Choice of strain along [11-20] under uniaxial stress for a required density in WMo3Te4S4 (P3m1)

Task: find the strain along [11-20] under uniaxial stress at which the density of WMo3Te4S4 (P3m1) reaches 7.16 g/cm³, within 0.01 g/cm³. Calculations use rev-vdW-DF2 in Quantum ESPRESSO. Results can be obtained only for -2.25, -1.5, -0.75 and 0 %.

The first run is at 0 %. It gives 7.13 g/cm³.

The last result was too low. The next step follows because stretching a crystal usually lowers its density. It is -0.75 %, which gives 7.16 g/cm³.

That meets the target. -0.75 % gives 7.16 g/cm³. The search took two runs.